## Setting the mean nearest-neighbour distance of Sr4ZrTi3O12 (Pmmm): a search over biaxial strain in the (010) plane

Search over biaxial strain in the (010) plane for Sr4ZrTi3O12 (Pmmm). Goal: mean nearest-neighbour distance 2.098 Å ± 0.001 Å. Each run uses PBEsol in VASP. The available settings are limited to -0.5, 0, +0.5 and +1 %.

The first run, at 0 %, gives 2.103 Å.

The value is too high. Since stretching a crystal usually moves its atoms apart, the next setting is −0.5 %, which gives 2.098 Å. The target was 2.098 Å. This result is within tolerance, and the search stops here.